The lattice parameter a of In4BrCl3 (P4/mmm) as a function of pressure

For In4BrCl3 (P4/mmm), we seek the pressure at which the lattice parameter a equals 3.68 Å within 0.01 Å, using PBEsol calculations in VASP. For reference, the available settings are 0, 1.5, 3 and 4.5 GPa, and no others.

At 0 GPa, the first calculation yields 3.77 Å. The value so far is too high. Since pressure usually shortens the lattice parameters, the next run moves to 1.5 GPa, which gives 3.72 Å. A linear estimate from the last two runs puts the target near 2.7 GPa. The closest setting that can be used is 3 GPa, and it gives 3.67 Å. With this, the target of 3.68 Å is reached within the tolerance, and no further runs are needed.

For reference, the runs above are collected below in the order they were made.

| pressure (GPa) | a (Å) |
|---|---|
| 0 | 3.77 |
| 1.5 | 3.72 |
| 3 | 3.67 |